## Screening of crystals of space group P4mm with respect to longitudinal speed of sound

For a set of 11 crystals of space group P4mm, a candidate with a longitudinal speed of sound of 5.87 km/s, within 0.10 km/s, was sought. The calculations were performed with the unnamed plane-wave code and PBEsol, one candidate at a time.

For each candidate, the mean atomic mass is already known and is given in the table below.

```
candidate  mean atomic mass (u)
Ti2AlCu                    46.6
TiAlCu2                    50.5
Ga2CoNi                    64.3
PtRhRu2                   125.0
HfTi3CN3                   47.0
TiTaAlRh                   89.7
Ta2Si3Ge                   86.5
TiNbCN                     41.7
TiAlWMo                    88.7
Al3NiCuIr                  65.9
IrRuSiGe                   98.5
```

Candidates were selected with the help of earlier results for crystals of space group P4mm, which show that a higher mean atomic mass mostly coincides with a lower longitudinal speed of sound.

The calculation for IrRuSiGe, chosen as the first candidate, yielded 5.14 km/s. A crystal with a lower mean atomic mass was required, since the result was too low. For Ta2Si3Ge, with 86.5 u, the calculation yielded 6.18 km/s. According to a linear estimate, the target corresponded to a mean atomic mass of about 90.1 u. The next candidate was TiTaAlRh (89.7 u), which gave 5.44 km/s. As the value was too low, TiAlWMo was taken next because of its lower mean atomic mass of 88.7 u. A value of 5.79 km/s was obtained. With this value, the crystal sought was found, and no further candidates were examined.